I look for a band gap of 1.84 eV, within 0.20 eV, among 14 crystals that contain phosphorus. Each candidate is calculated separately with RPBE in Quantum ESPRESSO 7.5. The structures were relaxed beforehand with PBE. Each candidate with its known mean atomic mass:

```
candidate,mean atomic mass (u)
Ba2NbPO6 (P4/mmm),49
LiMgP (P-62m),21
Ta2AsP (Imm2),117
Mg2PCl (P3m1),29
VWPC (R3m),69
In5AsP4 (I-4m2),77
TaPO4 (Cmmm),46
RbKIn2B2P4H2O18 (P1),26
AlP (zinc blende),29
RbInBP2HO9 (P-1),28
Al2AsP (P-4m2),40
BaLa3P3S (P-6m2),85
Al4AsP3 (P-43m),34
In3SbAsP (Imm2),95
```

Among crystals that contain phosphorus, a higher mean atomic mass has mostly gone with a smaller band gap in earlier results. This guides my choice.

1. I begin with RbInBP2HO9 and get a band gap of 4.21 eV.
2. That is above the target. Next is In5AsP4, with a higher mean atomic mass of 77 u. Result: 0.33 eV.
3. The last two results, joined by a straight line, point to a mean atomic mass of about 58 u. I pick Ba2NbPO6, at 49 u, and get 0.00 eV.
4. The rule of thumb fails for Ba2NbPO6: its result moved away from the target. The mean atomic mass alone is not enough. I continue. Since the result is too low, the next candidate has a lower mean atomic mass. It is Mg2PCl, whose mean atomic mass is 29 u. The calculation gives 2.01 eV.

That is the crystal sought. I needed four runs to find it.